The mean nearest-neighbour distance of CuBSe2 (I-42d) should come to 2.169 Å, within 0.001 Å. Runs with r2SCAN in the unnamed code search for the biaxial strain in the (001) plane that gives it. Settings are limited to 0, +0.5, +1 and +1.5 %.

The search starts at +0.5 %, which gives 2.166 Å. The current result is too low. This points to +1.5 %, because stretching a crystal usually moves its atoms apart, and the run at +1.5 % gives 2.172 Å. The linear estimate from the last two runs is about +1.00 %, so the next run is at +1 %, the nearest setting: 2.169 Å. This meets the target of 2.169 Å within tolerance, and no further runs are needed.